# Finding a target change in volume per atom among point defects in crystals that contain arsenic

Among 8 point defects in crystals that contain arsenic, which one has a change in volume per atom of 1.665 % (within 0.080 %)? We compute candidates singly with MACE-MPA-0 in MACE 0.3.16. For each candidate, the table gives the distance to the site's neighbours known from earlier calculations.

| candidate | crystal structure | defect | mean distance to neighbours (Å) |
|---|---|---|---|
| BeCdSn2As4 | I-42m | Mg-doped, cell of 40 atoms | 2.59 |
| Al3Ga3SbAs5 | P3m1 | Zn-doped, cell of 48 atoms | 2.50 |
| GaIn3As2P2 | P-4m2 | Ge-doped, cell of 32 atoms | 2.56 |
| Al2AsP | R3m | In-doped, cell of 28 atoms | 2.58 |
| SnAs | rock salt | 12.5% Sb | 2.97 |
| Al4GaSb2As3 | R3m | Si-doped, cell of 30 atoms | 2.43 |
| In2CdSnAs4 | I-42m | Bi-doped, cell of 32 atoms | 2.80 |
| Al2SbAs | P3m1 | Sn-doped, cell of 36 atoms | 2.68 |

Earlier results on point defects in crystals that contain arsenic guide the search. In that group, crystals whose distance to the site's neighbours is larger mostly have a larger change in volume per atom. Ge-doped GaIn3As2P2 comes first. Its change in volume per atom is 0.526 %. Too low, so we turn to a larger distance to the site's neighbours and pick Sn-doped Al2SbAs (2.68 Å). The result is 1.827 %. Since the value is too high, we choose Mg-doped BeCdSn2As4, with a smaller distance to the site's neighbours of 2.59 Å, and obtain 2.441 %. Mg-doped BeCdSn2As4 goes against the rule of thumb and moves away from the target. The distance to the site's neighbours alone does not decide, and we go on. We need a smaller distance to the site's neighbours and take In-doped Al2AsP, with 2.58 Å. It returns 1.674 %. With this the target 1.665 % is reached, and this crystal is our answer. The search uses four runs.